**Matching a target Young's modulus within a set of crystals that contain aluminium**

Target: a Young's modulus of 29 GPa, within 5 GPa, among 10 crystals that contain aluminium. Each candidate is calculated in turn with MACE-MPA-0 in MACE 0.3.16.

Values of formation energy from earlier calculations are given for each candidate in the table below.

| candidate | formation energy (eV/atom) |
|---|---|
| Al4Ga3Tl (R-3m) | 0.15 |
| Sc3Al3Ga5BN12 (P31m) | -0.98 |
| Zn2Al3InO8 (R-3m) | -2.45 |
| Sr3NbAlO7 (I4mm) | -3.02 |
| Al2Ga2InAs4P (Cm) | -0.39 |
| TiTaAl3Co3 (R-3m) | -0.22 |
| TiAlBi2O6 (P4/mmm) | -2.14 |
| TiAlCoPt (Pmmm) | -0.71 |
| La2Al4Ni3Ag3 (Amm2) | -0.40 |
| ScAlO3 (P4/mbm) | -3.20 |

The choice was guided by earlier results for crystals that contain aluminium: where the formation energy is higher, the Young's modulus is mostly lower. For Al2Ga2InAs4P, taken first, the Young's modulus is 84 GPa. The value lies above the target. A higher formation energy is therefore sought, and Al4Ga3Tl, at 0.15 eV/atom, gives 26 GPa. The target of 29 GPa is met by this crystal. The search is complete after two runs.